The aim is to find which of 12 crystals that contain gallium has a volume per atom of 17.012 Å³, within 0.500 Å³. The volume per atom is calculated with GAM in VASP, one candidate at a time. The mean atomic mass is already known for each candidate and is listed in the following table.

```
candidate             mean atomic mass (u)
Al3GaP2N2 (I4/mmm)                    30.1
GaIn6P7 (R3)                          69.7
AlGaPN (I-4m2)                        35.4
Ga2PN (P4/mmm)                        46.1
Ga2SiS (I-42d)                        49.9
Sc2Ga4FeGe2 (I4/mmm)                  63.3
Zr6Ga2Ni (P-62m)                      82.8
Ga6Sb2AsP3 (P3m1)                     69.1
VGa (Cmcm)                            60.3
AlGa3P2N2 (I4/mmm)                    40.8
Sc2Ga3InN6 (P-3m1)                    41.5
GaP (rock salt)                       50.3
```

Previous work on crystals that contain gallium indicates that a higher mean atomic mass usually accompanies a larger volume per atom. This relation helps decide which candidate to try next.

Starting with AlGa3P2N2, we obtain 13.371 Å³.

To raise the value toward the target, we move to a higher mean atomic mass with GaP, whose mean atomic mass is 50.3 u. Its result is 17.076 Å³.

Its result matches the target of 17.012 Å³ within the tolerance, so the search stops after two runs with this crystal.